We look for the pressure that brings the minimum direct gap of Li2Te (antifluorite) to 4.09 eV, within 0.01 eV, calculating each setting with HSE06@PBE in GPAW. All structures used here come from a prior relaxation with r2SCAN. The settings available for the runs are 0, 0.5, 1 and 1.5 GPa, and no others.

We start at 1.5 GPa and get 4.16 eV. The value from the first run, made at the extreme setting, is too high. With only one direction left, we take 1 GPa next. The result is 4.09 eV. That result is close enough to the target of 4.09 eV, and we stop after two runs.